## Search for a volume per atom target among crystals that contain zinc

The task is to find, among 13 crystals that contain zinc, one with a volume per atom within 0.70 Å³ of 33.47 Å³. Each candidate requires a separate r2SCAN calculation in GPAW 26.7.0. Values of mean atomic mass, already known for all candidates, are as follows.

| candidate | mean atomic mass (u) |
|---|---|
| Mg3ZnSe4 (P4/mmm) | 57 |
| SrZn2N2 (P-3m1) | 49 |
| NaZnSb (P4/nmm) | 70 |
| ZnHg3Te4 (P-4m2) | 147 |
| HfZn3AlGa2 (C2/m) | 77 |
| ZnPtO3 (Cmcm) | 62 |
| ZnCd3Te3S (R3m) | 102 |
| MgZnS2 (P4/mmm) | 38 |
| La2Zn6Ge2Sn (Amm2) | 85 |
| ZnIn2Se4 (P-42m) | 87 |
| YZn (R-3m) | 77 |
| ZnSe (NiAs type) | 72 |
| MgV2ZnF10 (C2) | 27 |

Among crystals that contain zinc, a higher mean atomic mass has in earlier results mostly gone with a larger volume per atom. The choice of candidates follows this rule.

1. Calculation begins with MgZnS2, which gives 16.93 Å³.
2. The value is below the target, which calls for a higher mean atomic mass. ZnIn2Se4, at 87 u, gives 27.26 Å³.
3. A straight line through the last two results puts the target at a mean atomic mass of about 116 u. Of the crystals left, ZnCd3Te3S comes nearest, with 102 u, and gives 30.62 Å³.
4. Too low. Next: ZnHg3Te4, with a higher mean atomic mass (147 u). Result: 33.56 Å³.

The tolerance is met, and this crystal is the one looked for. The search took four runs.